The aim is to find, among 11 crystals that contain phosphorus, one with a refractive index of 2.94, within 0.05. We calculate the refractive index for one candidate at a time with PBEsol in VASP.

Earlier calculations have already provided the band gap for all candidates. They are:

```
candidate     structure  band gap (eV)
As2PN5               Cm          1.885
Mg2GeSnP4           I-4          1.482
Al4AsP3           P-4m2          1.256
Al7GaP8              Pm          1.646
LiZnP      half-Heusler          1.151
AlGa2InP4          Amm2          1.052
Al3As2P            Imm2          1.308
GaPO4            P3_121          4.580
Cs3P2Cl9          P-3m1          1.951
Al4GaInP6          C222          1.485
Ca3PCl3           Pm-3m          1.657
```

Since earlier results for crystals that contain phosphorus show a larger band gap mostly going with a lower refractive index, the search follows that pattern when choosing candidates. We start with AlGa2InP4, which gives 3.19. Too high. We move to a larger band gap and try Mg2GeSnP4 (1.482 eV), which gives 3.09. Drawing a straight line through the last two points, the target should sit near a band gap of 2.127 eV. Cs3P2Cl9 is nearest among those left, with 1.951 eV, and comes out at 2.01. From the last two results, a straight line suggests a band gap of roughly 1.547 eV. We try Al4GaInP6 (1.485 eV), the nearest remaining, and get 3.01. Going by a linear estimate through the last two results, the target needs a band gap of about 1.518 eV. Next is Al7GaP8, closest at 1.646 eV, which gives 2.94. So this is the crystal we were looking for.